# Finding the biaxial strain in the (100) plane that sets the strain normal to the plane of Si (Cmcm)

This search looks for the biaxial strain in the (100) plane at which the strain normal to the plane of Si (Cmcm) comes to 1.395 %, within 0.200 %. Each run uses SevenNet-0 in SevenNet 0.13.0. Only the values -3, -1.5, +1.5 and +3 % can be sampled in the calculations.

The search begins at −3 %, which gives 2.736 %. The value is too high at this point. We moved to −1.5 %, since a crystal that is stretched in a plane usually gets thinner across it. The new value is 1.289 %. The value is within the tolerance. No further runs are needed. The search took two runs.